### Finding the pressure that gives ZnCu2GeSe4 (I-42m) the right lattice parameter a

The aim here is to find the pressure at which the lattice parameter a of ZnCu2GeSe4 (I-42m) reaches 5.443 Å, within 0.006 Å. Calculations with LDA in SIESTA 5.4.2 provide the answer. Runs are available at 0, 2, 4 and 6 GPa and at no other settings.

To begin with, a run at 2 GPa gives 5.524 Å. It is known that pressure usually shortens the lattice parameters. Since the value found so far is too high, the search shifts accordingly to 6 GPa, where the result is 5.442 Å. That is within the tolerance, so the search ends there, after two runs. To reach exactly 5.443 Å, interpolation between the runs points to about 5.95 GPa.